Matching a wanted defect formation energy among point defects in crystals that contain nitrogen

Which of 9 point defects in crystals that contain nitrogen has a defect formation energy of 14.694 eV, to within 0.300 eV? We calculate the defect formation energy with PBEsol in the unnamed plane-wave code, one candidate at a time.

Earlier calculations have already provided the outward shift of the neighbours for all candidates. They are collected in the following table.

```json
[
  {"candidate": "AlIn2N3", "crystal structure": "Cm", "defect": "N vacancy (site 4 of 6), cell of 23 atoms", "mean outward shift of neighbours (Å)": -0.114},
  {"candidate": "SrTaNO2", "crystal structure": "C2/m", "defect": "Ta vacancy (site 2 of 3), cell of 39 atoms", "mean outward shift of neighbours (Å)": 0.130},
  {"candidate": "AlInSbN", "crystal structure": "P3m1", "defect": "In-on-Sb antisite, cell of 36 atoms", "mean outward shift of neighbours (Å)": 0.001},
  {"candidate": "Hf2CN", "crystal structure": "P-3m1", "defect": "N vacancy, cell of 35 atoms", "mean outward shift of neighbours (Å)": 0.056},
  {"candidate": "TaNbN2", "crystal structure": "P-6m2", "defect": "N vacancy, cell of 47 atoms", "mean outward shift of neighbours (Å)": -0.008},
  {"candidate": "ZrHfTi4N6", "crystal structure": "C2/m", "defect": "Hf-on-Ti antisite (site 1 of 2), cell of 24 atoms", "mean outward shift of neighbours (Å)": 0.041},
  {"candidate": "Zr3Hf2N5", "crystal structure": "C2/m", "defect": "Zr vacancy (site 1 of 2), cell of 29 atoms", "mean outward shift of neighbours (Å)": 0.076},
  {"candidate": "NbVN2", "crystal structure": "Pmm2", "defect": "Nb-on-V antisite, cell of 32 atoms", "mean outward shift of neighbours (Å)": 0.045},
  {"candidate": "MgGa2GeN4", "crystal structure": "I-4", "defect": "Mg vacancy, cell of 39 atoms", "mean outward shift of neighbours (Å)": 0.091}
]
```

A useful guide comes from earlier results for point defects in crystals that contain nitrogen. Those with a larger outward shift of the neighbours mostly have a higher defect formation energy, so we pick candidates with this in mind.

Our first candidate, the In-on-Sb antisite in AlInSbN, has a defect formation energy of 0.577 eV.

We fall short of the target, so the next candidate is the Ta vacancy in SrTaNO2, with a larger outward shift of the neighbours of 0.130 Å. Its result is 14.490 eV.

That is close enough to the target of 14.694 eV, so this crystal is our answer.